Which of 12 crystals that contain tungsten has an effective hole mass of 1.201 mₑ, within 0.020 mₑ? To find out, we calculate the effective hole mass of one candidate after another with PBE in CP2K 2026.2. Before these calculations, all structures were relaxed with PBE+D3(BJ).

The table below gives the minimum direct gap of the candidates, as obtained in earlier calculations.

```
candidate   structure  minimum direct gap (eV)
W2MoSe2S4          Cm                    1.542
WMoSe4          P-6m2                    1.321
WMoSe3S            Cm                    1.269
W4Se7S           P3m1                    1.099
WMoS4            Pmmn                    1.494
W3MoTe2Se6         Pm                    0.954
WMo3S8           Imm2                    1.531
W4Se3S5          P3m1                    1.223
WMoTe4           C2/m                    0.907
W4TeSe7          P3m1                    1.192
WSeS               Cm                    1.379
W2SeS3             Cm                    1.515
```

For crystals that contain tungsten, previous results indicate that the effective hole mass is mostly smaller where the minimum direct gap is larger. This trend is used to choose candidates.

The first candidate is WMoSe4, and its effective hole mass comes out as 0.837 mₑ. To bring the value up, we go to a smaller minimum direct gap. The candidate WMoTe4, at 0.907 eV, gives 1.202 mₑ. This crystal is the one sought, and the search ends with two runs in total.